We ask at which thickness of a film with (11-20) faces the mean nearest-neighbour distance of Al2CO (R3m) reaches 1.8621 Å, within 0.0010 Å, and answer with PBEsol calculations in VASP. Runs are available at 4.8, 6.5, 8.1 and 9.7 Å and at no other setting.

A first calculation at 8.1 Å gives 1.8731 Å. Too high so far. Lacking a direction from a single run, we calculate at 6.5 Å and obtain 1.8625 Å. The value is close enough to the target, so the search concludes after two runs.